## Density of Al5Rh2 (P6_3/mmc) as a function of biaxial strain in the (10-10) plane

Al5Rh2 (P6_3/mmc): the biaxial strain in the (10-10) plane that gives a density of 5.31 g/cm³ within 0.01 g/cm³ is sought. Each run uses PBEsol in the unnamed plane-wave code. Only 0, +0.5, +1 and +1.5 % are open for calculation.

The first calculation, at +0.5 %, returns 5.34 g/cm³. Current result: too high. Because stretching a crystal usually lowers its density, +1.5 % is the setting to try next. The run gives 5.27 g/cm³. Straight-line estimate: +0.93 %. Next run at +1 %, the nearest available, returns 5.31 g/cm³. The target is met within tolerance after three runs. No further runs.

For reference, the full sequence of runs is collected in the following table.

<table>
<tr><th>strain (%)</th><th>density (g/cm³)</th></tr>
<tr><td>0.5</td><td>5.34</td></tr>
<tr><td>1.5</td><td>5.27</td></tr>
<tr><td>1</td><td>5.31</td></tr>
</table>